For Mo5Ge3 (I4/mcm), the task is to tune the biaxial strain in the (001) plane until the in-plane stress is -3.66 GPa to within 0.70 GPa. The calculations were done with PBE in the unnamed code. Keep in mind that runs are only possible at -1.6, -0.8, +0.8 and +1.6 %, so the answer has to be one of those settings.

First run: +1.6 %, giving 6.28 GPa.

The value so far is too high. Since more stretching needs more tensile stress, the next setting to try is -0.8 %, which gave -3.55 GPa. That sits within the tolerance of the target, so no further runs are needed. Total: two runs.